## Which biaxial strain in the (001) plane brings MgO (rock salt) to the wanted volume per atom

You wanted to know at which biaxial strain in the (001) plane MgO (rock salt) has a volume per atom of 9.722 Å³, to within 0.020 Å³. I ran PBE in VASP at several settings to find out. Only -1.2, 0, +1.2 and +2.4 % are available as settings for these runs.

I started at 0 %, which gave 9.575 Å³. With the current value too low, and given that stretching a crystal usually gives it more volume, the sensible next step was +1.2 %. It produced 9.731 Å³. That was close enough, so the search ended after two runs. Exactly 9.722 Å³ should lie at about +1.13 %, interpolating between the runs.